## Searching crystals that contain niobium for the desired band gap

The aim here is to find which of 11 crystals that contain niobium has a band gap of 1.8 eV within 0.1 eV, calculating the band gap with PBE in Quantum ESPRESSO 7.5 for one candidate at a time. Previous calculations supply the mean nearest-neighbour distance for all candidates, listed in the table that follows.

```
candidate   structure  mean nearest-neighbour distance (Å)
NbAlSi2O8       I-4m2                               1.6917
ZrNbPb2O6      P4/mmm                               2.2233
Li2TaNbO6      P4/mmm                               2.1315
Ti2NbN3        I4/mmm                               2.1126
SrLaNbZnO6      F-43m                               2.1563
NbH2         fluorite                               1.9731
NbAlO4           C2/m                               1.8765
K2TaNbO6         Pmm2                               2.1197
NbNi3          I4/mmm                               2.5716
YNbSi2O8        I-4m2                               1.7302
Zr2NbO6         P-3m1                               2.1832
```

Among crystals that contain niobium, a larger mean nearest-neighbour distance has mostly gone along with a smaller band gap in earlier results, which served as a guide in this search.

The first candidate is Li2TaNbO6, whose band gap comes out as 1.6 eV. The value is too low, which points to a crystal with a smaller mean nearest-neighbour distance, and K2TaNbO6, whose mean nearest-neighbour distance is 2.1197 Å, yields 1.8 eV. The value is close enough to 1.8 eV to identify this crystal as the one sought, after two runs.